### Setting the biaxial strain in the (0001) plane to reach a wanted in-plane stress for HfTiNi2O6 (R3)

In this exercise we ask at which biaxial strain in the (0001) plane the in-plane stress of HfTiNi2O6 (R3) reaches 3.2 GPa, within 0.6 GPa. We answer it with PET-OMat-S calculations in UPET. Keep in mind that results can be obtained for -1.6, -0.8, +0.8 and +1.6 % only, so those are the settings we can check.

As a starting point we take -1.6 %, which gives -6.0 GPa. The value so far is too low. Since more stretching needs more tensile stress, the next setting should be -0.8 %. It gives -3.0 GPa. A straight line through the last two runs reaches the target at about +0.85 %. The nearest available setting is +0.8 %, and it gives 2.9 GPa. We are within the tolerance now, and the search stops.